This section seeks, among 11 crystals of space group P4/mcc that contain oxygen, one whose lattice parameter a is 5.648 Å within 0.007 Å. Each candidate is calculated in turn with MACE-MPA-0 in MACE 0.3.16. Listed below is the mean atomic mass of each candidate, which is already known.

```
candidate  mean atomic mass (u)
Sr2GaSbO6                 46.27
Sr2TiSnO6                 43.78
Sr2HfTaO6                 63.07
NbRuPb2O6                 70.44
Sr2ZrSnO6                 48.12
Sr2ZrHfO6                 54.09
Sr2HfTiO6                 49.76
Sr2TiIrO6                 51.13
Sr2NbRuO6                 46.52
Sr2HfRuO6                 55.08
NbO4                      31.38
```

As earlier results for crystals of space group P4/mcc that contain oxygen show, those with a higher mean atomic mass tend to have a larger lattice parameter a, which serves as a guide in choosing candidates.

For Sr2TiSnO6, the first candidate, the lattice parameter a comes out as 5.637 Å. Next comes Sr2GaSbO6, chosen for its higher mean atomic mass of 46.27 u because the last result was too low, and it yields 5.625 Å. Moving away from the target, the result for Sr2GaSbO6 runs against the rule of thumb, and mean atomic mass evidently is not all that counts. The search goes on. With the value too low, Sr2NbRuO6 follows, having a higher mean atomic mass of 46.52 u. It gives 5.651 Å. With this result inside the tolerance, the search among crystals ends after three runs.